SiO2 (P3_221) and pressure: a step-by-step search for a wanted band gap

Here we search for the pressure that brings the band gap of SiO2 (P3_221) to 6.29 eV, to within 0.03 eV. Each trial is a calculation with AM05 in SIESTA. The geometry of each crystal was taken from a previous relaxation, which used r2SCAN as its method. Only 0, 4, 8 and 12 GPa are available as settings for the runs, and any answer must be chosen from among them.

To get started, we calculate at 8 GPa and obtain 6.49 eV.

This is too high, but from a single run we cannot yet tell which way to go, so we make a second run at 4 GPa. It gives 6.30 eV.

This is close enough to 6.29 eV to count as a match, so no further runs are needed. In total we made two runs.